We seek the uniaxial strain along z that brings the shortest interatomic distance of Ta (bcc) to 2.846 Å, within 0.002 Å, using LDA calculations in the unnamed plane-wave code. The admissible settings are -3, -2.5, -2, -1.5, -1, -0.5, 0, +0.5, +1, +1.5, +2, +2.5 and +3 %, and no others.

At 0 %, the first run gives 2.818 Å. The value so far is too low. Since stretching a crystal usually moves its atoms apart, the next setting is +1 %, on the side this indicates. It gives 2.828 Å.

The last two runs, joined by a straight line, put the target near +2.80 %. Run at +3 %, the closest available: 2.847 Å. The result lies within the tolerance around the target 2.846 Å. The search stops after three runs.